Sought: one of 11 crystals of three elements with a density of states near the Fermi level of 0.36 states/eV per atom, within 0.02 states/eV per atom. Candidates are calculated one at a time with SCAN in GPAW. The structures used here were relaxed with rev-vdW-DF2 in advance. The candidates and their known mean atomic mass are as follows.

| candidate | mean atomic mass (u) |
|---|---|
| TiReTe4 (P-6m2) | 124 |
| NbBiCl (P3m1) | 112 |
| ZnSnS2 (P4mm) | 62 |
| MnPTe3 (C2/m) | 94 |
| ReWS4 (P-6m2) | 83 |
| Cu2AsCl (P4mm) | 59 |
| NiPtS2 (R3m) | 79 |
| ReMoS4 (P-6m2) | 68 |
| ReSnTe4 (P-6m2) | 136 |
| Ga2Ge2Se5 (P-3m1) | 76 |
| GeSn4C3 (Pmm2) | 73 |

Within crystals of three elements, earlier results show mean atomic mass and density of states near the Fermi level mostly rising together, a higher mean atomic mass with a higher density of states near the Fermi level. This guides the search. The first candidate is NbBiCl, with a density of states near the Fermi level of 0.51 states/eV per atom. This is too high, so the next candidate has a lower mean atomic mass: MnPTe3, with 94 u. It gives 0.37 states/eV per atom. This meets the target within the tolerance, so the search ends here with this crystal.